How to pick, from films with (110) faces, a crystal with a chosen ionisation energy

Here we search 9 films with (110) faces for one with an ionisation energy of 5.41 eV, with a tolerance of 0.07 eV. Each step is a PBEsol calculation in VASP for a single candidate.

Before we start, it helps to look at the band gap of each candidate, which is known from earlier calculations.

```
candidate,crystal structure,film,band gap (eV)
AlInP2(110),I-42d,6.0 Å,0.686
PbTe(110),rock salt,9.2 Å,0.808
HgS(110),zinc blende,10.4 Å,0.504
Cs2TiBr2Cl4(110),Imm2,6.0 Å,1.931
Rb2SiF6(110),Fm-3m,8.9 Å,6.646
ZnS(110),zinc blende,17.1 Å,2.271
Sc4AlN5(110),I4/mmm,8.8 Å,0.309
SnS2(110),I-42d,10.2 Å,1.522
GaCuSe2(110),I-42d,9.9 Å,1.020
```

A useful pattern from earlier results: among films with (110) faces, a larger band gap mostly comes with a higher ionisation energy. We will use this as a guide. To begin, we take AlInP2(110), which gives 5.53 eV. Too high. The next candidate should have a smaller band gap, so we take HgS(110), at 0.504 eV, and get 5.51 eV. We are above the target, so we go to Sc4AlN5(110), whose band gap of 0.309 eV is smaller. This gives 3.59 eV. The search is now finished, and it has not found the crystal we were after. From the rule behind the search and the values computed so far, the band gap should fall between 0.309 eV and 0.504 eV. Checking the remaining candidates shows that none of them is in this range. The nearest result came from HgS(110), at 5.51 eV.